This section seeks the thickness of a film with (001) faces that brings the minimum direct gap of Ga2O3 (C2/m) to 1.80 eV within 0.01 eV, using a series of r2SCAN calculations in the unnamed plane-wave code. The set of settings at which calculations were possible is limited to 5.6, 11.3, 16.9 and 22.6 Å.

The starting point is 5.6 Å, for which the calculation returns 2.06 eV. A value that is too high at an extreme setting leaves only one direction open. Accordingly, 16.9 Å was examined next, and it gave 1.77 eV. The target falls between the values found at 5.6 Å and 16.9 Å. An intermediate setting, 11.3 Å, is chosen next and gives 1.80 eV. The target is thus reached within the tolerance, and the search ends here.